Target: an elastic constant C12 of 117.76 GPa, give or take 4.00 GPa. Candidates: 16 crystals of space group I-4m2. Method: PBEsol in GPAW 26.7.0, one crystal per run. The table lists the mean nearest-neighbour distance of every candidate, taken from earlier calculations.

| candidate | mean nearest-neighbour distance (Å) |
|---|---|
| Al2InAs2N | 2.2554 |
| ScTaO4 | 1.9908 |
| KLiCdTe2 | 3.0146 |
| Si3GeSn2 | 2.5140 |
| Al3AsP2 | 2.3913 |
| KLiZnTe2 | 2.9017 |
| KLiMnS2 | 2.6120 |
| Si2Ge | 2.3823 |
| CsAlF4 | 1.9257 |
| Al3SbAs2 | 2.5081 |
| Al3PN2 | 2.0043 |
| Ga2InSbAs2 | 2.5450 |
| KLiHgTe2 | 3.0300 |
| Mg3Te2Se | 2.6888 |
| SnSiO4 | 1.8376 |
| AlIn2As3 | 2.5501 |

Earlier results for crystals of space group I-4m2 show that those with a larger mean nearest-neighbour distance mostly have a lower elastic constant C12. That guides the choice here. The first crystal calculated is Si2Ge. Result: 30.29 GPa. Too low. So next a crystal with a smaller mean nearest-neighbour distance: SnSiO4, whose mean nearest-neighbour distance is 1.8376 Å. It gives 115.73 GPa. So this is the crystal we were looking for.